We look for the thickness of a hydrogen-capped film with (110) faces at which SiGe (zinc blende) has a minimum direct gap of 0.960 eV, within 0.060 eV. The runs use WC in PySCF. Before these calculations, the structures were relaxed with PBEsol. The set of settings for which results can be obtained is limited to 3.9, 5.9, 7.9 and 9.8 Å.

First run: 5.9 Å, result 1.456 eV.

Too high, direction unknown. Second run at 3.9 Å: 2.131 eV.

The last step went the wrong way, so the next run is at 7.9 Å, on the other side. It gives 1.143 eV.

The step was in the right direction but too small. At 9.8 Å, further along, the value is 0.971 eV.

The deviation from the target 0.960 eV is within the tolerance. The search ends here.

The following table gives all runs in chronological order.

| thickness (Å) | minimum direct gap (eV) |
|---|---|
| 5.9 | 1.456 |
| 3.9 | 2.131 |
| 7.9 | 1.143 |
| 9.8 | 0.971 |